# Finding a crystal with a chosen density among crystals of space group Pm that contain silicon

The question here is which of 12 crystals of space group Pm that contain silicon has a density of 7.7 g/cm³, within 0.2 g/cm³. The density is calculated one candidate at a time with PET-OMAD-S in UPET. The mean atomic mass of each candidate is already known and is listed in the following table.

| candidate | mean atomic mass (u) |
|---|---|
| Ni4SiGe3 | 60 |
| ZrNbRu2Si2 | 74 |
| ZrTiV2Si4 | 44 |
| ZrTi2MoSi4 | 49 |
| Li6MoSiO8 | 18 |
| TiPd2PtSi4 | 71 |
| Zr3HfSi4 | 71 |
| Pd4SiGe3 | 84 |
| Pt4SiGe3 | 128 |
| Ti5Pt3Si8 | 66 |
| ZrTi3Si3Ge | 49 |
| ZrSi2N4 | 29 |

The choice of candidates is guided by earlier results for crystals of space group Pm that contain silicon, in which a higher mean atomic mass mostly came with a higher density.

We start with ZrTi2MoSi4, which gives 5.5 g/cm³. The result lies below the target. We therefore move to a higher mean atomic mass and calculate TiPd2PtSi4 (71 u), which yields 8.0 g/cm³. A straight line through the last two results places the target at a mean atomic mass of about 68 u. The closest remaining candidate is Ti5Pt3Si8 (66 u), which gives 7.6 g/cm³. This crystal is the one sought, and the search ends with three runs in total.